Here the task is to find, among 8 crystals of space group P-3m1 that contain oxygen, a crystal with a volume per atom of 15.9 Å³, within 0.2 Å³. The volume per atom is calculated in VASP 6.6.1 with OFR2, candidate by candidate.

For all candidates, the mean atomic mass is known beforehand. It is listed below.

```
candidate,mean atomic mass (u)
Ti3NO2,31.60
Ti3AsO2,41.75
AlGaAg2O4,47.06
Ti3PO2,34.43
Ba3CaRu2O9,53.21
Sr2CaO3,43.89
La2O3,65.16
Ti3SbO2,49.56
```

For crystals of space group P-3m1 that contain oxygen, previous results indicate that the volume per atom is mostly larger where the mean atomic mass is higher. The search uses this to select candidates.

First, Ba3CaRu2O9 is calculated. Its volume per atom comes out as 13.6 Å³. The result is too low. The next candidate therefore has a higher mean atomic mass: La2O3, at 65.16 u, which gives 16.0 Å³. The value matches 15.9 Å³ within the tolerance, so this is the crystal sought.